**Dependence of the entropy at 298 K of TaC (rock salt) on share of Ta replaced by Ti**

The question is which share of Ta replaced by Ti brings the entropy at 298 K of TaC (rock salt) to 21.47 J/(K·mol of atoms), within 0.80 J/(K·mol of atoms). It is answered by PET-OMAD-S calculations carried out with UPET. Runs are available at 0, 25, 50, 75 and 100 % and at no intermediate or further settings.

At 0 %, the first calculation gives 23.24 J/(K·mol of atoms). The first run used a setting at one end of the available range, and the result was too high. Only settings on one side are therefore left, and 50 % was run next. It gave 16.59 J/(K·mol of atoms). A linear estimate based on the last two runs gives 13 %. This is rounded to the nearest available setting, 25 %, which gives 19.41 J/(K·mol of atoms). No available setting meets the target. The neighbouring settings 0 % and 25 % give results on either side of 21.47 J/(K·mol of atoms), both outside the tolerance. 0 % comes closest with 23.24 J/(K·mol of atoms), and linear interpolation places the target at about 12 %.

The table below records each of the runs described above in the sequence in which they were carried out.

```json
[
  {"share replaced (%)": 0, "entropy at 298 K (J/(K·mol of atoms))": 23.24},
  {"share replaced (%)": 50, "entropy at 298 K (J/(K·mol of atoms))": 16.59},
  {"share replaced (%)": 25, "entropy at 298 K (J/(K·mol of atoms))": 19.41}
]
```